The aim is to find the pressure at which the density of HgTe (zinc blende) reaches 9.125 g/cm³, within 0.060 g/cm³. This is determined by calculations with SCAN in VASP. Only the settings 0, 2, 4, 6 and 8 GPa can be used for the runs.

The first setting tested was 0 GPa, giving 7.975 g/cm³.
As the result is too low and pressure raises the density, the search was moved accordingly. With 2 GPa, 8.327 g/cm³ was obtained.
From a straight line through the last two points, the target is expected at approximately 6.5 GPa, so the nearest available setting, 6 GPa, was used next, giving 8.892 g/cm³.
Joining the last two results by a straight line puts the target at roughly 7.6 GPa. At 8 GPa, the nearest available setting, the result was 9.126 g/cm³.
The required value of 9.125 g/cm³ is reproduced within the tolerance. No further settings were tried.